Tuning the minimum direct gap of Cd3HgSeS3 (Pm) by strain along [001] under uniaxial stress

Calculations with B3PW91 in PySCF 2.15.1 determine the strain along [001] under uniaxial stress at which the minimum direct gap of Cd3HgSeS3 (Pm) comes to 1.513 eV, within 0.006 eV. The crystal structures were relaxed beforehand with PBEsol. The available settings are limited to -1.5, 0, +1.5 and +3 %.

The first run, at 0 %, gives 1.605 eV. Since the value is too high and its trend unknown, the next run goes to +1.5 % and gives 1.563 eV. By a straight line through the two latest values, the target lies at about +3.3 %. At +3 %, the nearest setting, the result is 1.514 eV. This is within the tolerance. The search ends after three runs.